## Adjustment of the pressure to reach a chosen lattice parameter c for AlGa2InSb4 (Pmm2)

For AlGa2InSb4 (Pmm2), we look for the pressure giving a lattice parameter c of 12.23 Å, accepting results within 0.02 Å. The calculations use r2SCAN in the unnamed plane-wave code. Calculations can be carried out only at 0, 2, 4 and 6 GPa, so any answer is restricted to these settings.

The first run, at 0 GPa, gives 12.50 Å. At this point the result is too high. It is known that pressure usually shortens the lattice parameters, so the search moves to 2 GPa, obtaining 12.36 Å. The last two runs, joined by a straight line, point to about 3.9 GPa. Running at the nearest available setting, 4 GPa, gives 12.23 Å. With 12.23 Å at 4 GPa, the target of 12.23 Å is met and the search stops after three runs.